This search asks which of 12 crystals that contain aluminium reaches an elastic constant C44 of 91.26 GPa, with a tolerance of 3.00 GPa. The calculations use PET-OMat-S in UPET and treat the candidates one by one. The volume per atom of each candidate is already known from earlier calculations, and the table below lists it.

| candidate | structure | volume per atom (Å³) |
|---|---|---|
| AlGa3Sb2As2 | P3m1 | 26.99 |
| Al2GaSb3 | P3m1 | 30.16 |
| AlSb | wurtzite | 30.24 |
| Al2CoNi | I4/mmm | 11.86 |
| SrAlSn | P-6m2 | 29.86 |
| KAlO2 | Fd-3m | 16.41 |
| LiAlAgAu | F-43m | 16.22 |
| BaHfAl2O6 | R3 | 11.53 |
| Al2SbAs | P-4m2 | 26.76 |
| AlRu3W3Si2 | P-62m | 14.45 |
| SrAl2 | cubic Laves | 23.68 |
| Al5Sb3AsP | R3m | 26.86 |

For crystals that contain aluminium, earlier results suggest that a larger volume per atom usually goes together with a lower elastic constant C44. This gives us a useful hint about which candidate to try next.

For Al2GaSb3, the first candidate, the result is 25.59 GPa. That falls short of the target, so we move to a smaller volume per atom and calculate AlRu3W3Si2 (14.45 Å³). The result is 91.17 GPa. Since this result falls within the tolerance, we have found the crystal that matches 91.26 GPa, after two runs.